At what biaxial strain in the (100) plane does the minimum direct gap of BiI (C2/m) come to 0.899 eV, within 0.010 eV? To answer this, we ran calculations with r2SCAN+D3(BJ) in VASP at a sequence of settings. The set of settings we were able to run comprises -0.5, 0, +0.5 and +1 % and nothing else.

We began at 0 % and obtained 0.976 eV. That was higher than wanted, but one run could not show which way to go, so we probed at -0.5 % as well and found 1.046 eV.

A straight line through the last two runs reaches the target at about +0.55 %. The nearest available setting is +0.5 %, and the run there gave 0.906 eV. This lies within the tolerance, so the search ended here after three runs.

For reference, every run mentioned above is collected in the following table in the order it was carried out.

```
strain (%)  minimum direct gap (eV)
0                             0.976
-0.5                          1.046
0.5                           0.906
```